### Finding the pressure that gives BaTiO3 (R3m) a desired density

At which pressure does the density of BaTiO3 (R3m) come to 6.14 g/cm³, within 0.03 g/cm³? We settle this by calculations with PET-OMAD-S in UPET. Calculations are available only at the following settings: 0, 2.5, 5 and 7.5 GPa.

The first run, at 0 GPa, gives 6.06 g/cm³.
With the result too low, we can rely on a simple physical fact: pressure raises the density. The setting that this suggests next is 5 GPa, and it gives 6.30 g/cm³.
Drawing a straight line through the two most recent results, the target lies at roughly 1.7 GPa. At the nearest setting, 2.5 GPa, the result is 6.19 g/cm³.
No available setting reaches the target of 6.14 g/cm³ within the tolerance. The neighbouring settings 0 GPa and 2.5 GPa give results on either side of the target, but both fall outside it. The closest is 2.5 GPa, with 6.19 g/cm³. A straight line between the two results would reach the target at about 1.5 GPa.